We search for the biaxial strain in the (001) plane that sets the volume per atom of TeO2 (P4_12_12) to 15.456 Å³ within 0.040 Å³. Each run uses r2SCAN in VASP. Calculations are available only at 0, +1, +2 and +3 %.

The initial setting is +3 %. It yields 15.696 Å³.

The current result is too high. It is known that stretching a crystal usually gives it more volume. This points to +1 %, which yields 15.181 Å³.

A linear estimate from the last two runs points to about +2.1 %. We run the closest available setting, +2 %. This yields 15.434 Å³.

This is within the tolerance, so no further run is needed.